Among 11 crystals that contain oxygen we look for a crystal whose shear modulus is 34.6 GPa to within 2.0 GPa. Each candidate is calculated separately with rVV10, using the unnamed plane-wave code.

Earlier calculations have already determined the volume per atom of each candidate. These values are listed here.

| candidate | volume per atom (Å³) |
|---|---|
| NiH2O2 (P-3m1) | 7.89 |
| AlGa2InO6 (Cm) | 11.51 |
| MgSn3O4 (Amm2) | 18.48 |
| W3Te5O (Cm) | 25.01 |
| Ba2TiSnO6 (P4/mmm) | 13.90 |
| WO2 (R3m) | 11.70 |
| TiSnPb2O6 (P4mm) | 14.48 |
| H3Se2C4NO (P-1) | 13.00 |
| WMoO6 (Pm) | 12.86 |
| Nb2S3O (Pm) | 18.90 |
| W3MoO8 (P-6m2) | 11.71 |

For crystals that contain oxygen, earlier results suggest that a larger volume per atom usually comes with a lower shear modulus, so the choice follows that trend. The calculation for Nb2S3O, the first candidate, gives a shear modulus of 26.1 GPa. The value is too low. Moving to a smaller volume per atom, we calculate MgSn3O4, whose volume per atom is 18.48 Å³, and obtain 20.4 GPa. With MgSn3O4, the value went in the wrong direction. The volume per atom evidently does not decide the result on its own, and the search goes on. A candidate with a smaller volume per atom should bring the value up. The next one is TiSnPb2O6, whose volume per atom is 14.48 Å³, and it gives 36.0 GPa. Since this value is within the tolerance of the target, the crystal is the one sought, found after three runs.